Using SIESTA with PBE+D3(BJ), density is calculated candidate by candidate to find which of 10 crystals of three elements reaches 5.142 g/cm³ within 0.070 g/cm³.

Each candidate's mean atomic mass, available beforehand, is tabulated below.

```
candidate  structure  mean atomic mass (u)
Ga2TeSe          R3m                    87
GaInSb2        P-4m2                   107
CdHg5S6           Pm                   109
ZnGa2Se4         I-4                    74
Ga2AsP           R3m                    61
Ga4As3P           Pm                    67
MgSiO3           R-3                    20
ZnCdSe2        P-4m2                    84
NaPF4           Cmcm                    22
GaAlAs2           Cm                    62
```

Among crystals of three elements, a higher mean atomic mass has mostly gone with a higher density in earlier results. The choice of candidates follows this trend.

Starting with Ga4As3P yields 4.888 g/cm³.

Next is ZnGa2Se4, whose mean atomic mass of 74 u is higher. Its result is 5.099 g/cm³.

With this, the crystal sought is found after two runs.